Runs with PBEsol in GPAW are used to find the strain along [001] under uniaxial stress at which CsSnI3 (cubic perovskite) reaches a volume per atom of 46.60 Å³. A deviation of up to 0.06 Å³ is accepted. Calculations are available only at -1.6, -0.8, 0, +0.8 and +1.6 %.

The search starts at −1.6 %. The result is 46.04 Å³. A result that is too low calls for a change of setting. The change is chosen because stretching a crystal usually gives it more volume. 0 % is taken next. It yields 46.71 Å³. The results at −1.6 % and 0 % bracket the target. A run at −0.8 % lies between them. It yields 46.40 Å³. The target is 46.60 Å³. It lies between the results of −0.8 % and 0 %, which are next to each other. Neither is close enough. The best available setting is 0 %, giving 46.71 Å³. Interpolating between the two gives about −0.28 %.